We search 8 crystals that contain oxygen for a minimum direct gap of 5.92 eV, with a tolerance of 0.20 eV, calculating one candidate at a time with r2SCAN in VASP. The table below lists the mean atomic mass of each candidate, which is already known.

| candidate | structure | mean atomic mass (u) |
|---|---|---|
| Li3Al2GaO6 | C2/m | 20.0 |
| Sr2HfSnO6 | I4/m | 56.8 |
| ZrMoO5 | I4mm | 38.2 |
| Sc2GeSnO7 | Cm | 35.7 |
| NaHfNbPbO6 | F-43m | 59.8 |
| ZnGe2O5 | P-1 | 36.3 |
| InPO4 | Cmmm | 35.0 |
| VAuO3 | R-3 | 59.2 |

Earlier results for crystals that contain oxygen show that those with a higher mean atomic mass mostly have a smaller minimum direct gap, and we use this to guide the choice. The first candidate is VAuO3, whose minimum direct gap comes out at 0.69 eV. The value lies below the target, and the next choice is therefore Li3Al2GaO6, with a lower mean atomic mass of 20.0 u. Its result is 6.48 eV. Since the value is too high, we try InPO4, whose mean atomic mass is higher at 35.0 u. The result is 1.77 eV. After three runs, the search stops without a match. Judging by the results so far and the rule that guided the search, the crystal we want should have a mean atomic mass between 20.0 u and 35.0 u, but none of the untried candidates falls in that range. The closest result was that of Li3Al2GaO6, at 6.48 eV.